# Which of the crystals that contain aluminium meets a target estimated Vickers hardness

Calculations with PET-OMat-S in UPET search 8 crystals that contain aluminium for an estimated Vickers hardness of 4.9 GPa, within 0.3 GPa, one candidate at a time. For each candidate, earlier calculations already provide the bulk modulus. The following table summarises these values.

```
candidate   structure  bulk modulus (GPa)
Al4AsP3            Cm               77.88
Al2InSb2As      I-4m2               49.12
AlGaSbAs         P3m1               54.01
Al2GaBN4          I-4              215.79
AlGa2In3N6         Cm              142.21
Al3Ga2InP6         Cm               74.94
Al8SbAs7           Pm               65.54
Al3AsP2          Imm2               77.04
```

Earlier results indicate that, within crystals that contain aluminium, the estimated Vickers hardness is mostly higher where the bulk modulus is higher. This trend guides the selection.

We begin with Al3Ga2InP6 and obtain 6.6 GPa. To bring the result down, the next candidate is AlGaSbAs, whose bulk modulus of 54.01 GPa is lower. It gives 4.8 GPa. This crystal is the one the search looks for, so the search ends.